At which pressure does the band gap of Ga2InAs3 (Imm2) come to 0.660 eV, within 0.010 eV? We answered this with r2SCAN calculations in the unnamed code. Only 0, 0.5, 1, 1.5 and 2 GPa are available as settings for the runs.

The first run, at 0.5 GPa, gives 0.567 eV. The value falls short of the target. A second run at 1 GPa gives 0.616 eV. The linear estimate is 1.45 GPa. The nearest setting we can use is 1.5 GPa. It gives 0.663 eV. At 1.5 GPa, the value of 0.663 eV meets the target of 0.660 eV.